Among 11 films with (010) faces that contain phosphorus, a crystal with an electron affinity of 4.8 eV (tolerance 0.1 eV) was sought. Each candidate was calculated in turn with HSE06@PBE in GPAW 26.7.0. The structures were not relaxed in these runs. They had been relaxed earlier with PBE. The band gap of each candidate was already known from earlier calculations and is listed below.

```
candidate,crystal structure,film,band gap (eV)
Al3GaAs3P(010),Cm,8.0 Å,1.86
AlGa2As2P(010),Imm2,4.0 Å,2.50
AlGa3AsP3(010),Cm,3.9 Å,2.63
Al4As3P(010),Cm,6.0 Å,1.01
AlGa3As2P2(010),Cm,9.9 Å,1.55
AlGa2P3(010),Imm2,11.7 Å,1.87
AlIn2As2P(010),Cm,4.2 Å,2.46
Al3As2P(010),Imm2,18.0 Å,1.67
Ca4AsPI2(010),C2/m,4.4 Å,2.19
AlGa2InP4(010),Cm,4.0 Å,2.78
Al2GaAsP2(010),Imm2,5.9 Å,0.96
```

Among films with (010) faces that contain phosphorus, earlier data showed band gap and electron affinity mostly moving in opposite directions: a larger band gap usually meant a smaller electron affinity. Candidates were picked accordingly.

The first candidate was Al3GaAs3P(010), with an electron affinity of 3.9 eV.

To bring the value up, a smaller band gap was needed. Al4As3P(010), at 1.01 eV, was calculated and returned 4.8 eV.

The search ended with Al4As3P(010), whose result of 4.8 eV met the target. It required two runs in all.